The mean nearest-neighbour distance of MnNiSi (P6_3/mmc) is to be brought to 2.300 Å, within 0.001 Å, by a suitable choice of pressure. The calculations use LDA in the unnamed plane-wave code. For this question the available settings are 0, 1.5, 3 and 6 GPa. No other values can be computed.

At 0 GPa, the first run yields 2.312 Å. Here the value is too high, and pressure usually brings the atoms closer together. This points to 1.5 GPa as the next setting, which yields 2.306 Å. A straight line through the last two runs reaches the target at about 3.0 GPa. The nearest available setting is 3 GPa, which gives 2.300 Å. Since this falls within the tolerance, the search is complete after three runs.